We have 11 crystals that contain molybdenum and want one whose formation energy is -1.1246 eV/atom, give or take 0.0700 eV/atom. The formation energy is calculated with Quantum ESPRESSO 7.5 at the PBE level, one crystal at a time. Earlier calculations give the mean nearest-neighbour distance for every candidate, as shown here.

```
candidate	mean nearest-neighbour distance (Å)
TaNb2Co8Mo (P-4m2)	2.4872
Sr3TiMoO7 (I4mm)	2.1288
Li4MoO4 (I4/m)	1.9268
Ni2RuMo3Si3 (P3m1)	2.4025
V3Co4MoSi4 (P-43m)	2.3559
Hf2Mo2CN3 (P3m1)	2.2271
Mo3Si5Ge (Cm)	2.6082
NbWMo2 (Heusler)	2.7681
WMoN2 (P4/mmm)	2.1640
Ti3MoN2 (Imm2)	2.0286
Ti2NbMoN4 (P3m1)	2.1507
```

In earlier results for crystals that contain molybdenum, the mean nearest-neighbour distance and the formation energy mostly rise together, with a larger mean nearest-neighbour distance going with a higher formation energy. This tells us which candidate to pick.

Our first calculation is for WMoN2, and it gives 0.1262 eV/atom. The result is above the target, so the next candidate should have a smaller mean nearest-neighbour distance. We choose Li4MoO4, with 1.9268 Å, and get -1.9058 eV/atom. Fitting a straight line to the last two results, we expect the target near a mean nearest-neighbour distance of 2.0180 Å. We try Ti3MoN2, the nearest remaining candidate at 2.0286 Å, and get -1.0817 eV/atom. Ti3MoN2 meets the target with -1.0817 eV/atom.